This section finds the biaxial strain in its plane at which the electron affinity of GeSe (single layer) comes to 3.63 eV, within 0.01 eV, using calculations with LDA in Quantum ESPRESSO 7.5. Calculations are available only at 0, +0.5, +1 and +1.5 %.

At 0 %, the first calculation gives 3.60 eV. At the first setting, which lies at the edge of the range, the value was too low. The search continues on the only side left, with +1 %, and the result is 3.66 eV. A linear estimate from the two latest runs gives about +0.50 %. Running at +0.5 %, the closest available setting, yields 3.62 eV. The result is within the tolerance, and with that the search is complete after three runs.

Each of the runs described so far appears in the table below, in the order in which it was carried out.

| strain (%) | electron affinity (eV) |
|---|---|
| 0 | 3.60 |
| 1 | 3.66 |
| 0.5 | 3.62 |